**Thickness of a film with (110) faces as a control on the density of states near the Fermi level of MoSiGe (I4mm)**

Using WC in GPAW 26.7.0, we look for the thickness of a film with (110) faces that brings the density of states near the Fermi level of MoSiGe (I4mm) to 0.737 states/eV per atom, within 0.010 states/eV per atom. The structures come from an earlier relaxation with LDA. Runs are available at 4.6, 6.8, 9.1 and 11.4 Å and at no other setting, so the answer must be one of these.

Our first setting is 9.1 Å. It gives 0.533 states/eV per atom. That is too low, and one run does not show which way to go, so we try 11.4 Å. It gives 0.513 states/eV per atom. The change goes the wrong way. On the other side, at 4.6 Å, we find 0.736 states/eV per atom. This result meets the target within the tolerance, and the search ends.